## Selecting a crystal with a target band gap from crystals that contain gallium

We searched 9 crystals that contain gallium for a crystal whose band gap equals 1.190 eV to within 0.080 eV, calculating one candidate at a time with PBEsol in Quantum ESPRESSO 7.5. The formation energy of each candidate, known from earlier calculations, is listed below.

```
candidate	formation energy (eV/atom)
AlGa4As5 (R3m)	-0.3391
GaInSbAs (Cm)	-0.1340
Al4Ga2As5P (Cm)	-0.4015
AlGa3As2P2 (P-4m2)	-0.3942
Al7GaN8 (Cm)	-1.3845
AlGa2P3 (I-4m2)	-0.4613
GaN (NiAs type)	-0.0425
Ga3AsN2 (P3m1)	-0.2095
Zn2Ga3InO8 (R-3m)	-1.7774
```

The choice was guided by earlier results for crystals that contain gallium, in which a higher formation energy mostly went with a smaller band gap. The initial candidate, Zn2Ga3InO8, gave a band gap of 2.004 eV. As the last result was too high, the search moved to a higher formation energy and took Al7GaN8 (−1.3845 eV/atom), giving 3.754 eV. For Al7GaN8, the value moved away from the target in spite of the rule of thumb. Other factors besides the formation energy evidently played a role, and further candidates were calculated. Since the value exceeded the target, the next candidate had a higher formation energy. This was GaN (−0.0425 eV/atom), which gave 1.193 eV. This value agreed with the target of 1.190 eV within the tolerance, and the crystal was taken as the one sought.